From a set of 10 crystals of space group P4mm that contain tungsten, a crystal with a density of 15.14 g/cm³, within 0.30 g/cm³, is to be found by successive PET-OMat-S calculations with UPET. The table below lists the previously known mean atomic mass of each candidate.

| candidate | mean atomic mass (u) |
|---|---|
| TiCuAgW | 100.8 |
| YbHfWO6 | 70.2 |
| TaNbW2 | 160.4 |
| W3MoO12 | 52.5 |
| YbZrWO6 | 60.5 |
| AlRhRuW | 103.7 |
| FeNiPtW | 123.4 |
| YbTiWO6 | 55.6 |
| TiTaAlW | 109.9 |
| TiAgRuW | 110.2 |

The choice of candidates is guided by earlier results for crystals of space group P4mm that contain tungsten, in which those with a higher mean atomic mass mostly show a higher density.

1. For TiAgRuW, chosen as the starting candidate, the density is found to be 11.23 g/cm³.
2. Since this result is too low, a crystal with a higher mean atomic mass is selected next: TaNbW2, with 160.4 u, which gives 15.56 g/cm³.
3. As the result is too high, FeNiPtW is calculated next, its mean atomic mass of 123.4 u being lower. It yields 15.00 g/cm³.

This result is within the tolerance, so this crystal was identified as the one sought.